### The share of Hf replaced by Zr at which Hf3Se2S4 (C2/m) reaches a chosen lattice parameter b

At which share of Hf replaced by Zr does the lattice parameter b of Hf3Se2S4 (C2/m) come to 3.645 Å, within 0.001 Å? This is determined here with PBE+D3(BJ) calculations carried out in the unnamed code. The calculations are possible at the settings 0, 33.3, 66.7 and 100 % and at no others.

Starting at 33.3 %, the calculation returns 3.655 Å. With the value above the target and only one run available, it is not clear in which direction to proceed, so the setting is tried at 100 % as well. This gives 3.670 Å.

The change was in the wrong direction. Reversing it, a calculation at 0 % gives 3.645 Å. With this result the target of 3.645 Å is met within the tolerance, and the search ends.